# Search over strain along [110] under uniaxial stress for a target volume per atom in BaSn2PbO6 (P4/mmm)

The task was to find the strain along [110] under uniaxial stress at which the volume per atom of BaSn2PbO6 (P4/mmm) reached 14.524 Å³, within 0.010 Å³. This was determined with PBE calculations in SIESTA 5.4.2. The available runs covered -3, -2, -1 and 0 %, and nothing in between or beyond.

The search started at 0 %, which gave 14.680 Å³. Because stretching a crystal usually gives it more volume, and because the value so far was too high, the search continued with -2 %. This run gave 14.528 Å³. The tolerance was met, and the search ended here.